The question here concerns NaSrP (P-62m): for what biaxial strain in the (0001) plane is its minimum direct gap equal to 1.111 eV, within 0.010 eV? I address it with LDA, as implemented in Elk 10.4.9. The crystal structures used here had previously been relaxed with PBE. The available data are limited to the settings -1, -0.5, 0, +0.5 and +1 %.

The run at 0 %, with which I began, gives 1.068 eV. This is too low. Since one run does not tell me in which direction to move, I made a second run at -1 %, which gives 1.149 eV. Drawing a straight line through the two most recent points, I expect the target at about -0.53 %. The nearest setting I can use is -0.5 %, giving 1.113 eV. That is close enough to 1.111 eV, and the search is complete.